# Selection by formation energy among crystals of space group C2/m

Which of 14 crystals of space group C2/m has a formation energy of −1.04 eV/atom, within 0.06 eV/atom? The formation energy is calculated with r2SCAN in GPAW 26.7.0, one candidate at a time.

For each candidate, the mean nearest-neighbour distance from earlier calculations is as follows.

```
candidate   mean nearest-neighbour distance (Å)
InCu2                                    2.5707
Zr2W3Si4                                 2.6149
ZrTiSn2S8                                2.4999
TiNbSi4                                  2.4948
WMo3Si8                                  2.5885
TiNbRe2                                  2.6991
TiTaSi4                                  2.4956
Ti4Pb2O9F2                               1.9863
Ge6TeSe5                                 2.6609
Y3InN4                                   2.4069
Ni2Cu3                                   2.4845
Nb2Mo3                                   2.7173
HfTaC2                                   2.2533
TiZnTl2S4                                2.5777
```

In earlier results for crystals of space group C2/m, the formation energy is mostly higher where the mean nearest-neighbour distance is larger. Candidates are chosen accordingly. TiNbRe2 comes first and gives −0.29 eV/atom. Too high. Next is ZrTiSn2S8, whose mean nearest-neighbour distance is smaller at 2.4999 Å, giving −1.03 eV/atom. With the result inside the tolerance of the target, this crystal is the one sought. The search took two runs.